Finding the biaxial strain in the (001) plane that gives AlGa2As2P (Cm) a chosen minimum direct gap

The question is at which biaxial strain in the (001) plane the minimum direct gap of AlGa2As2P (Cm) reaches 1.267 eV, within 0.020 eV. Calculations with PBEsol in VASP answer it. Only the settings -2, -1, 0, +1 and +2 % are available for runs.

The search starts at +2 %. The value there is 0.971 eV.

The opening run used the extreme setting at one end. Its value lay below the target. The remaining candidates all lie on one side of it. Of these, 0 % comes next. It yields 1.258 eV.

The result matches the target of 1.267 eV within the tolerance. The search stops after two runs.